Crystals that contain copper screened for a given elastic constant C12

This search went through 12 crystals that contain copper to find one with an elastic constant C12 of 90 GPa, within 3 GPa, with the elastic constant C12 obtained for each candidate in turn from PBEsol calculations in SIESTA 5.4.2.

We started from the formation energy of the candidates, which earlier calculations had already provided, as given below.

| candidate | structure | formation energy (eV/atom) |
|---|---|---|
| CaCuSi | P-62m | -0.32 |
| InCuSeS | P3m1 | -0.34 |
| CuPbH4 | P4/mmm | 0.40 |
| GaTlCu2S4 | I-42m | -0.48 |
| YCuO2 | R-3m | -2.45 |
| CdCu5 | P6/mmm | 0.10 |
| InCu3 | Cu3Au type | 0.07 |
| Cu3AsSe4 | P-43m | 0.00 |
| CaCuSe2 | P4/mmm | -0.90 |
| CuBiO2 | R-3m | -0.82 |
| Cu3Pt | Cu3Au type | -0.13 |
| Al2Cu | I4/mcm | -0.16 |

The choice of the next candidate followed earlier results for crystals that contain copper, in which a higher formation energy was mostly accompanied by a higher elastic constant C12.

First, CaCuSi was calculated, giving an elastic constant C12 of 49 GPa.

That was too low, so a crystal with a higher formation energy came next: CuPbH4, whose formation energy was 0.40 eV/atom. It gave 90 GPa.

That result matched 90 GPa within the tolerance, so the search stopped after two runs.